### Adjusting the pressure until InTlSeS (P4/mmm) has the wanted volume per atom

The question is at which pressure the volume per atom of InTlSeS (P4/mmm) reaches 24.833 Å³, within 0.050 Å³. I answer it with PBE calculations in GPAW. I can run the calculations at 0, 0.5, 1 and 2 GPa and at no other settings.

My first run is at 0 GPa. It gives 25.341 Å³.

So far the value comes out too high. I choose 0.5 GPa next because pressure lowers the volume per atom, and it gives 25.105 Å³.

From the last two runs, a linear estimate gives about 1.08 GPa. The nearest available setting is 1 GPa, and there I get 24.865 Å³.

That result is close enough to 24.833 Å³, and the search ends after three runs.